Search for a target mean nearest-neighbour distance among crystals that contain indium

The question was which of 12 crystals that contain indium had a mean nearest-neighbour distance of 2.830 Å, within 0.030 Å. I calculated the mean nearest-neighbour distance for one candidate at a time with PET-MAD-S 1.6 in UPET. The mean atomic mass of each candidate was already known and is listed below.

```
candidate	mean atomic mass (u)
Cs2InAgClF5 (I4mm)	62
ScAl2InN4 (P1)	34
InAu3 (Fm-3m)	176
Y2ScInN4 (C2/m)	49
In2Au2C3 (R3m)	94
In6Sb3As2P (Cm)	103
K2InBO4 (F-43m)	33
In3Au8Pd4Bi (I4/mmm)	160
GaIn6As7 (R3m)	92
In4Te2SeS (I-4m2)	103
InAs (zinc blende)	95
In6PN5 (P3m1)	66
```

For crystals that contain indium, a higher mean atomic mass had mostly gone with a larger mean nearest-neighbour distance in earlier results. I chose candidates with that in mind.

I started with In6PN5, which gave 2.188 Å. Since the value was too low, I went for In3Au8Pd4Bi, with a higher mean atomic mass of 160 u. It came out at 2.837 Å. The result was within the tolerance, so the search among the crystals ended here after two runs.